Screening crystals with the wurtzite structure by longitudinal speed of sound

Target: a longitudinal speed of sound of 7.85 km/s, give or take 0.10 km/s. Candidates: 13 crystals with the wurtzite structure. Method: SevenNet-0 in SevenNet 0.13.0, one crystal per run.

The table lists the known mean atomic mass of each candidate.

\begin{tabular}{lr}
\hline
candidate & mean atomic mass (u) \\
\hline
NbN & 53.46 \\
MgSe & 51.64 \\
CdO & 64.20 \\
CdS & 72.23 \\
MgO & 20.15 \\
InN & 64.41 \\
ZnS & 48.72 \\
InSb & 118.29 \\
GeSn & 95.67 \\
InP & 72.90 \\
MgS & 28.18 \\
GaAs & 72.32 \\
WN & 98.92 \\
\hline
\end{tabular}

Earlier results for crystals with the wurtzite structure show that those with a higher mean atomic mass mostly have a lower longitudinal speed of sound. That guides the choice here. CdO first. Its longitudinal speed of sound is 4.23 km/s. The result is below the target, so we move to a lower mean atomic mass. MgO has 20.15 u and gives 7.81 km/s. So this is the crystal we were looking for.